The volume per atom of RbNaO (P4/nmm) is to be brought to 19.49 Å³, within 0.20 Å³, by varying the pressure. Each run is a PBEsol calculation in ABINIT. Only the settings 0, 1.5, 3 and 6 GPa are available for runs.

Starting at 0 GPa, the result is 22.33 Å³. 3 GPa is chosen next, because the value is too high and pressure lowers the volume per atom. It gives 19.62 Å³. The result is close enough to 19.49 Å³, and the search is complete after two runs.